Among 10 crystals of four elements, one is sought whose formation energy equals -0.501 eV/atom to within 0.100 eV/atom. Candidates are calculated one by one with r2SCAN in GPAW 26.7.0. The table lists the mean nearest-neighbour distance of each candidate, taken from earlier calculations.

| candidate | structure | mean nearest-neighbour distance (Å) |
|---|---|---|
| MgCdHgS3 | P3m1 | 2.50 |
| Ti2TaVSi8 | C222 | 2.51 |
| SrCu4CS | P-6m2 | 2.10 |
| ScTi2AuO6 | I-42m | 2.04 |
| Hf2Al3C2N3 | Imm2 | 2.12 |
| ZrAl2PbO6 | I-42m | 2.00 |
| Ba2Cu2CS | P-6m2 | 2.54 |
| AlIn2Sb2As | I-4m2 | 2.67 |
| La2SnPbO6 | P4/mmm | 2.25 |
| NaAs3H2O9 | P-1 | 1.56 |

For crystals of four elements, earlier results indicate that the formation energy is mostly higher where the mean nearest-neighbour distance is larger. This serves as a guide.

For the first candidate, MgCdHgS3, the calculated formation energy is -0.908 eV/atom. A value below the target calls for a larger mean nearest-neighbour distance. The choice is AlIn2Sb2As, whose mean nearest-neighbour distance is 2.67 Å, and its result is -0.296 eV/atom. A straight line through the two most recent points reaches the target at a mean nearest-neighbour distance of roughly 2.61 Å. The nearest candidate left is Ba2Cu2CS, at 2.54 Å, and its result is -0.240 eV/atom. Ba2Cu2CS does not follow the expected trend, since its result lies further from the target. The mean nearest-neighbour distance is not the only influence. The search is continued. To bring the value down, a candidate with a smaller mean nearest-neighbour distance is taken: Ti2TaVSi8, at 2.51 Å. The result is -0.477 eV/atom. The result matches the target of -0.501 eV/atom within the tolerance. This crystal is the one looked for.